### A survey of crystals of four elements for a chosen mean nearest-neighbour distance

The question here is which of 9 crystals of four elements has a mean nearest-neighbour distance of 2.68 Å, within 0.02 Å, with the mean nearest-neighbour distance calculated for one candidate at a time at the PET-OMAD-S level in UPET 0.3.1.

The table below gives the mean atomic mass of each candidate, which is known beforehand.

| candidate | mean atomic mass (u) |
|---|---|
| K2GeSnCl6 (P4/mmm) | 48 |
| SnPbSeS (P2/m) | 109 |
| MgCdAsCl (P-6m2) | 62 |
| La3Mg3Ga2Tl (P-6) | 93 |
| CaZnGaPt (R3m) | 93 |
| Ba2Cu2SbP (P-6m2) | 92 |
| AlGa7As5P3 (Pm) | 61 |
| VWSi2Ge2 (P4/mmm) | 73 |
| ZrHf2TiSi4 (Pmm2) | 76 |

Earlier results for crystals of four elements show that those with a higher mean atomic mass mostly have a larger mean nearest-neighbour distance, and this trend guided the choice of candidates. The first candidate is MgCdAsCl, whose mean nearest-neighbour distance comes out as 2.62 Å. The value lies below the target, which points to a candidate whose mean atomic mass is higher. For VWSi2Ge2, with 73 u, the result is 2.56 Å. Contrary to the guiding rule, the result for VWSi2Ge2 lies further from the target, so factors other than the mean atomic mass also play a part. As the result falls short of the target, the search turns to a crystal with a higher mean atomic mass, namely Ba2Cu2SbP (92 u), and obtains 2.78 Å. A straight line through the last two points indicates a mean atomic mass of about 83 u, and ZrHf2TiSi4, whose mean atomic mass of 76 u is the nearest among the rest, returns 2.67 Å. This value matches the target of 2.68 Å within the tolerance, so this crystal is the one sought.